## Which of the crystals that contain aluminium reaches the wanted shear modulus?

Which of 9 crystals that contain aluminium has a shear modulus of 120 GPa, within 3 GPa? We calculate the shear modulus one candidate at a time with r2SCAN in the unnamed plane-wave code. The table shows the volume per atom of every candidate, taken from earlier calculations.

| candidate | volume per atom (Å³) |
|---|---|
| LaAl (CsCl type) | 27.7 |
| TiAlAg (I4mm) | 16.3 |
| AlRu (CsCl type) | 13.3 |
| AlGaInN3 (Cm) | 12.3 |
| BaAlSi (P-6m2) | 27.9 |
| SrAl2 (cubic Laves) | 23.5 |
| Al2PN (R3m) | 15.0 |
| Ti3AlN4 (R-3m) | 9.2 |
| TiAlIr2 (P4/mmm) | 14.3 |

Among crystals that contain aluminium, a larger volume per atom mostly goes with a lower shear modulus, according to earlier results. The search uses this to pick candidates.

For Ti3AlN4, the first candidate, we get 199 GPa. The last value lies above the target, so the next candidate needs a larger volume per atom. We choose TiAlAg (16.3 Å³), which gives 63 GPa. A linear estimate from the last two results suggests a volume per atom of roughly 13.3 Å³. The closest remaining candidate is AlRu, with 13.3 Å³, whose calculation yielded 119 GPa. This is the crystal in question, and the search ends after three runs.